Using the unnamed code at the PBEsol level, we search for the pressure at which the shortest interatomic distance of LiOsO3 (R3c) equals 1.865 Å within 0.003 Å. The set of settings at which runs were possible comprises 0, 0.3, 1.5 and 10 GPa and no others.

A first calculation is made at 0.3 GPa, giving 1.924 Å. The current value is too high. As pressure usually brings the atoms closer together, the appropriate next setting is 1.5 GPa, for which the calculation returned 1.915 Å.

A linear estimate from the last two runs gives about 8.17 GPa. The nearest setting that can be used is 10 GPa, yielding 1.867 Å. The result agrees with the target of 1.865 Å within the tolerance, which concludes the search.